**Looking for a crystal with a chosen band gap among crystals that contain magnesium**

Among 10 crystals that contain magnesium, I searched for the one whose band gap is 3.3 eV, with a tolerance of 0.1 eV. I calculated the band gap for each candidate in turn using PBEsol in SIESTA 5.4.2. From earlier calculations, I already knew the mean nearest-neighbour distance of each candidate. These values are listed here:

| candidate | structure | mean nearest-neighbour distance (Å) |
|---|---|---|
| BaMg2O3 | Immm | 2.16 |
| MgMnTe2 | R3m | 2.73 |
| Mg3Si2GeAs6 | P31m | 2.41 |
| Mg4AlSb | R-3m | 2.82 |
| MgSiO3 | C2/m | 1.71 |
| SrMg2As2 | P-3m1 | 2.79 |
| Mg5Te4Se | I-4 | 2.70 |
| MgZn2GeO4 | Ima2 | 1.99 |
| Mg3ZnO4 | Imm2 | 2.01 |
| LiMgSn | half-Heusler | 2.78 |

My choice was guided by a trend in earlier results for crystals that contain magnesium: those with a larger mean nearest-neighbour distance mostly have a smaller band gap. I started with LiMgSn, which gave 0.0 eV. This was too low, so I chose a crystal with a smaller mean nearest-neighbour distance next: MgZn2GeO4, whose mean nearest-neighbour distance is 1.99 Å. It gave 1.0 eV. The value was too low. I therefore picked MgSiO3, with a smaller mean nearest-neighbour distance of 1.71 Å, and got 4.4 eV. In the end, the search gave no crystal in the range I needed. My results and the search rule placed the wanted mean nearest-neighbour distance between 1.71 Å and 1.99 Å, and none of the candidates still open to me has a value there. The nearest result I obtained belongs to MgSiO3, with 4.4 eV.